We searched 10 crystals that contain carbon for one with a mean nearest-neighbour distance of 1.9752 Å (within 0.0200 Å). Candidates were calculated one after another with PBE in the unnamed code.

For each candidate, the mean atomic mass was known beforehand:

| candidate | mean atomic mass (u) |
|---|---|
| TaVMoC3 (P3m1) | 61 |
| HfNbC2 (P4/mmm) | 74 |
| Sr6CSN2 (P4/mmm) | 60 |
| SiSn2C5 (R3m) | 41 |
| ZrAl4C4 (P-3m1) | 27 |
| Si2C (P3m1) | 23 |
| GeC (Cm) | 42 |
| HfNb2VC4 (R3m) | 58 |
| Ta3CN2 (Amm2) | 97 |
| Hf2Si3C5 (P3m1) | 50 |

For crystals that contain carbon, earlier results indicated that the mean nearest-neighbour distance is mostly larger where the mean atomic mass is higher. The choice was guided by this.

The search began with TaVMoC3. Its mean nearest-neighbour distance was 2.1570 Å.

Since the result was too high, we chose GeC, with a lower mean atomic mass (42 u). Its result was 1.8154 Å.

The last two results, on a straight line, pointed to a mean atomic mass of about 51 u. Among those left, Hf2Si3C5 (50 u) was nearest. Its result was 1.9651 Å.

That matched the target of 1.9752 Å, and no further crystals were checked.